Among 11 crystals that contain nickel, one is sought whose mean nearest-neighbour distance equals 2.5218 Å within 0.0300 Å. Each candidate is calculated in turn with r2SCAN in the unnamed plane-wave code. Each candidate's mean atomic mass is known beforehand and appears in the following table.

| candidate | mean atomic mass (u) |
|---|---|
| Na4AlGaNi2F14 (C2/m) | 26.00 |
| NiRuSi2 (P2_1) | 53.98 |
| Ti4Ni3Si3Ge2 (C2) | 49.76 |
| In2NiCuAg4 (Pmm2) | 97.92 |
| Al3NiAg (P3m1) | 49.50 |
| TaAlNiCu (P4mm) | 82.54 |
| FeNi2Pt (P4/mmm) | 92.08 |
| Ti4Ni3PtGe4 (P-43m) | 71.10 |
| MnNi2P (Heusler) | 50.82 |
| FeCo8Ni3 (P-31m) | 58.62 |
| TiNiO3 (R3c) | 30.91 |

Among crystals that contain nickel, a higher mean atomic mass has mostly gone with a larger mean nearest-neighbour distance in earlier results, and the search makes use of this.

The first candidate is NiRuSi2, whose mean nearest-neighbour distance comes out as 2.3636 Å. Since the result is below the target, a crystal with a higher mean atomic mass is chosen next. This is Ti4Ni3PtGe4, whose mean atomic mass is 71.10 u, and its result is 2.4568 Å. The last two results, joined by a straight line, indicate a mean atomic mass of about 83.04 u. The next candidate is therefore TaAlNiCu, whose mean atomic mass of 82.54 u is closest, and the calculation gives 2.5264 Å. This crystal meets the target of 2.5218 Å within the tolerance, and the search ends after three runs.